# Searching films that contain silicon for a target ionisation energy

Using r2SCAN in the unnamed code, the ionisation energy is calculated candidate by candidate until one of the 13 films that contain silicon comes within 0.100 eV of 4.930 eV.

The table below lists the mean nearest-neighbour distance of each candidate, taken from earlier calculations.

```
candidate          crystal structure                               film  mean nearest-neighbour distance (Å)
HfSi4C5(100)                     I-4                             14.1 Å                                 1.88
Si3SnCl(100)                       –  13 Å, H-capped, Cl at the surface                                 2.30
Ti2Pt2SiGe(11-20)                R3m                             10.4 Å                                 2.49
CdSiN2(010)                   Pna2_1                             16.7 Å                                 1.85
Mg4SiGe(101)                  P4/mmm                              3.6 Å                                 2.70
K2SiF6(110)                    Fm-3m                              8.6 Å                                 1.93
SnSiO4(010)                     Cmmm                              9.8 Å                                 1.84
Li2SiO3(110)                  Cmc2_1                             13.7 Å                                 1.70
Sc2TiSiO7(010)                    Cm                             13.0 Å                                 1.77
CdAg2SiS4(100)                 I-42m                              8.3 Å                                 2.24
MgSiP2(110)                    I-42d                             16.2 Å                                 2.30
SrCu2SiS4(100)                 I-42m                             15.3 Å                                 2.28
Mg2Si(311)              antifluorite                             22.9 Å                                 2.67
```

For films that contain silicon, earlier results suggest that the ionisation energy is mostly lower where the mean nearest-neighbour distance is larger. Candidates are chosen with this in mind. The first candidate is CdAg2SiS4(100), and its ionisation energy comes out as 5.984 eV. With the result too high, Mg2Si(311) follows, having a larger mean nearest-neighbour distance of 2.67 Å. It gives 3.830 eV. The last two results, joined by a straight line, point to a mean nearest-neighbour distance near 2.45 Å. Next is Ti2Pt2SiGe(11-20), whose mean nearest-neighbour distance of 2.49 Å is the closest remaining. The result is 4.334 eV. By a linear estimate from the last two results, the target corresponds to a mean nearest-neighbour distance of about 2.28 Å. Among those left, SrCu2SiS4(100) is nearest with 2.28 Å. It gives 4.884 eV. That makes it the crystal sought, and the search stops after four runs.